Searching among crystals that contain magnesium for a given formation energy

This section seeks, among 11 crystals that contain magnesium, a crystal whose formation energy equals -2.5969 eV/atom to within 0.1000 eV/atom, with each candidate calculated in turn using r2SCAN as implemented in VASP. The table below gives the mean nearest-neighbour distance of the candidates, taken from earlier calculations.

```
candidate	structure	mean nearest-neighbour distance (Å)
Mg2ZrHfO6	P4/mmm	2.1886
Mg8SiGe3	Pm-3m	2.7483
MgAl2O4	spinel	1.9194
Mg2PbS3	P-3m1	2.6818
Mg2HgAs2	P3m1	2.7237
MgGeAs2	I-42d	2.4823
YMg2SbC	P4/mmm	2.4568
MgZn3W4N8	C2/m	2.1364
Mg2GeSnO4	Cm	2.0312
Y2Mg3Ag5	Amm2	2.7503
MgAg2GeSe4	Ama2	2.4789
```

The choice of candidates is guided by earlier results for crystals that contain magnesium, in which the formation energy is mostly higher where the mean nearest-neighbour distance is larger.

Starting with MgGeAs2, the calculation gives a formation energy of -0.3658 eV/atom.

The result lies above the target, so the next candidate should have a smaller mean nearest-neighbour distance. This is MgAl2O4, whose mean nearest-neighbour distance is 1.9194 Å, and it yields -3.3202 eV/atom.

Drawing a straight line through the two most recent results places the target near a mean nearest-neighbour distance of 2.0572 Å, so Mg2GeSnO4, the closest of those left at 2.0312 Å, is calculated next and yields -1.8625 eV/atom.

Across the three runs carried out, no crystal met the requirement. The guiding rule and the values already obtained indicate that the desired mean nearest-neighbour distance should lie between 1.9194 Å and 2.0312 Å, and because none of the untried candidates falls inside these bounds, the search was brought to an end. The nearest value was found for MgAl2O4, namely -3.3202 eV/atom.